The question is at which pressure the lattice parameter a of H3C5 (P2_1/c) reaches 9.1981 Å, within 0.0400 Å. I answer it with HSE06+D3 calculations in VASP. Only the following settings can be run: 0, 2, 4 and 6 GPa.

At 0 GPa the result is 9.2888 Å. Status: the value is too high. From physics, pressure usually shortens the lattice parameters. I therefore ran 4 GPa next, which returned 8.9492 Å.

From the last two runs, a linear estimate points to about 1.1 GPa, so I chose 2 GPa as the nearest available setting. It gives 9.0772 Å. Conclusion: no available setting gives 9.1981 Å within tolerance. The results for 0 GPa and 2 GPa, which sit next to each other, fall on either side of it. 0 GPa comes closest with 9.2888 Å. Interpolating linearly between the two, I expect the target at about 0.9 GPa.